Calculations with PW91 in GPAW are made one candidate at a time to find which of 11 crystals that contain boron has a minimum direct gap of 0.5 eV, within 0.1 eV.

For each candidate, the mean nearest-neighbour distance from previous calculations is given in the table below.

```
candidate    structure  mean nearest-neighbour distance (Å)
GaBP2            P-4m2                               2.1581
CuBS2            I-42d                               2.0374
LiBC          P6_3/mmc                               1.8505
GaBP2             P3m1                               2.0961
BN         zinc blende                               1.5684
BP         zinc blende                               1.9693
AlBPN             P3m1                               1.7767
BP            wurtzite                               1.9646
AlBAs2             R3m                               2.1979
AlBP2              R3m                               2.0905
BAs           wurtzite                               2.0786
```

The choice of candidates follows a trend seen in earlier results for crystals that contain boron, where a larger mean nearest-neighbour distance mostly goes with a smaller minimum direct gap.

1. The calculation for BN, chosen first, gives a minimum direct gap of 8.8 eV.
2. This is above the target, so the next candidate has a larger mean nearest-neighbour distance: AlBAs2, with a mean nearest-neighbour distance of 2.1979 Å. It gives 0.5 eV.

The search ends here, since this crystal meets the target within the tolerance.